The aim here is a density of 5.263 g/cm³ for GaInSbP (R3m), accurate to 0.006 g/cm³, and the setting to vary is the biaxial strain in the (0001) plane. All runs use r2SCAN+D3(BJ)-ATM in the unnamed plane-wave code. It is worth stating the constraint explicitly: the only settings available for runs are -1.5, -1, -0.5 and 0 %.

Starting at 0 %, we find 5.183 g/cm³. The value so far is too low. Since stretching a crystal usually lowers its density, the next setting should lie on the side this indicates, and so we take -1 %, which gives 5.263 g/cm³. The result is close enough to the target of 5.263 g/cm³, and no further runs are needed.